**Finding the share of Pd replaced by Pt that gives PdTe2 (CdI2 type) a chosen Grüneisen parameter**

We want to find the share of Pd replaced by Pt at which PdTe2 (CdI2 type) has a Grüneisen parameter of 1.19, give or take 0.02. The runs use PBEsol in VASP 6.6.1. Keep in mind that calculations can be run only at 0, 33.3, 66.7 and 100 %, so the answer has to be one of these settings.

At 33.3 %, the first calculation gives 1.28.

This is too high, and one run does not tell us which way to go, so a second run is made at 100 %. It gives 1.04.

Drawing a straight line through the last two results, we expect the target at about 58 %. The nearest setting we can use is 66.7 %, and it gives 1.18.

The result lies within the tolerance, which completes the search after three runs.